Finding the biaxial strain in the (001) plane that gives ScAlO3 (C2/m) a chosen density

For ScAlO3 (C2/m), we look for the biaxial strain in the (001) plane at which the density equals 3.905 g/cm³ within 0.008 g/cm³. Each run uses LDA in VASP. The setting must come from the list -1.5, -0.75, 0, +0.75 and +1.5 %, as these are the only values at which a run is possible.

The search opens with a run at 0 %. It yields 3.946 g/cm³.

So far the value is too high. Given that stretching a crystal usually lowers its density, the search turns to +0.75 %, where the calculation yields 3.909 g/cm³.

The value falls within the tolerance, which concludes the search.